Using PBE in CP2K, I calculate the density of 11 crystals that contain palladium one at a time until one reaches 3.7 g/cm³ within 0.2 g/cm³.

I start from the known mean atomic mass of the candidates, listed here.

<table>
<tr><th>candidate</th><th>structure</th><th>mean atomic mass (u)</th></tr>
<tr><td>Rb2PdC2</td><td>P-3m1</td><td>60</td></tr>
<tr><td>NiPdIr2Si4</td><td>Pm</td><td>83</td></tr>
<tr><td>Ni3Pd</td><td>P6_3/mmc</td><td>71</td></tr>
<tr><td>TiInAgPd</td><td>F-43m</td><td>94</td></tr>
<tr><td>Ca2MgCdPd</td><td>Imm2</td><td>65</td></tr>
<tr><td>PdPtSi</td><td>Amm2</td><td>110</td></tr>
<tr><td>PdPtTe2Se2</td><td>Pm</td><td>119</td></tr>
<tr><td>SrPd2As2</td><td>P4/nmm</td><td>90</td></tr>
<tr><td>Ni3Pd2PtSiGe2</td><td>Pm</td><td>84</td></tr>
<tr><td>AgPd2Sn</td><td>F-43m</td><td>110</td></tr>
<tr><td>Pd5PtSi3</td><td>Amm2</td><td>90</td></tr>
</table>

For crystals that contain palladium, earlier results link a higher mean atomic mass to a higher density in most cases. I pick candidates with this in mind.

The first candidate is Ni3Pd, with a density of 9.6 g/cm³.

Too high, so I move to a lower mean atomic mass and pick Rb2PdC2 (60 u). The result is 3.6 g/cm³.

The result lies within the tolerance, so this crystal is the one sought.